### SiO2 (P3_221): volume per atom against biaxial strain in the (0001) plane

Calculations with Tersoff in LAMMPS 22 Jul 2025 are used to find a suitable biaxial strain in the (0001) plane for SiO2 (P3_221). The target is a volume per atom of 13.60 Å³. The tolerance is 0.01 Å³. The available settings are limited to -1.5, -1, -0.5 and 0 %.

A first calculation is made at 0 %. It returns 13.74 Å³. The current value is too high. It is known that stretching a crystal usually gives it more volume. The search therefore moves to -0.5 %, which gives 13.67 Å³.

The linear estimate through the two latest points is -1.00 %. Rounded to an available setting, this is -1 %. The calculation there gives 13.60 Å³. The result matches the target of 13.60 Å³ within the tolerance. No further runs are needed.